Finding the biaxial strain in the (0001) plane that gives Si3H (P-3m1) a chosen minimum direct gap

The task: find the biaxial strain in the (0001) plane at which Si3H (P-3m1) has a minimum direct gap of 0.9 eV, within 0.1 eV. We calculate with LDA (VWN) in FLEUR. The structures come from an earlier relaxation with rev-vdW-DF2. We restrict the search to -2, -1, 0, +1 and +2 %, since these are the only settings at which a run is possible.

We begin at 0 %, which gives 1.2 eV. The result is above the target. To find the direction, we run at -2 % as well, and obtain 1.5 eV. A linear estimate from the last two runs points to about +2.0 %. We run at +2 %, the closest setting we have, and get 0.9 eV. We are now within the tolerance, so no further run is needed. The search takes three runs in total.